### Searching crystals of space group Amm2 for a chosen minimum direct gap

The task: find, among 8 crystals of space group Amm2, a crystal whose minimum direct gap equals 1.55 eV to within 0.10 eV. PBEsol calculations in the unnamed plane-wave code handle one candidate at a time.

The table below lists the mean nearest-neighbour distance for each candidate, taken from earlier calculations.

```
candidate	mean nearest-neighbour distance (Å)
Hf3TiO8	1.998
CaTiO3	1.960
SrTi2PbO6	2.015
MgZn7O8	1.967
Al2Ga2SbP3	2.399
BaCaZr2O6	2.141
Ag5PS4Cl2	2.321
Al4SiSnO10	1.831
```

For crystals of space group Amm2, earlier results link a larger mean nearest-neighbour distance mostly to a smaller minimum direct gap. We pick candidates with this in mind.

First we compute Al4SiSnO10 and find a minimum direct gap of 3.72 eV. The result exceeds the target. Next comes BaCaZr2O6, whose mean nearest-neighbour distance is larger at 2.141 Å, and it yields 3.67 eV. The value lies above the target, so the next candidate has a larger mean nearest-neighbour distance: Al2Ga2SbP3 at 2.399 Å, giving 0.16 eV. Fitting a straight line to the last two results places the target at a mean nearest-neighbour distance of about 2.297 Å. Ag5PS4Cl2, at 2.321 Å, is the closest of those left, and its result is 1.58 eV. That matches the target 1.55 eV within the tolerance, and the search stops at this crystal after four runs.